**Search over biaxial strain in the (001) plane for a target maximum zone-centre phonon frequency without LO shift in BaSnO3 (cubic perovskite)**

For BaSnO3 (cubic perovskite), the biaxial strain in the (001) plane is adjusted until the maximum zone-centre phonon frequency without LO shift comes to 663 cm⁻¹, within 7 cm⁻¹. The maximum zone-centre phonon frequency without LO shift is calculated with PET-MAD-S 1.6+D3(BJ) in UPET. Runs are available only at -3, -2, -1 and 0 %.

The first setting is 0 %. It gives 622 cm⁻¹.

The starting setting was the most extreme one available. Its value fell short of the target. Settings on the far side do not exist, so the search moved the other way. With -1 %, the value is 663 cm⁻¹.

This value lies close enough to the target of 663 cm⁻¹. The search is complete.